Calculations with LDA in SIESTA are used to find out at which biaxial strain in the (001) plane the volume per atom of ScPO4 (I4_1/amd) equals 10.22 Å³, within 0.01 Å³. Only the following settings are available for runs: -1, -0.5, 0, +0.5 and +1 %.

We begin at +0.5 % and obtain 10.15 Å³. Here stretching a crystal usually gives it more volume. With the value so far too low, that places the next run at +1 %, and the result there is 10.22 Å³. Since this is within the tolerance, the search is finished after two runs.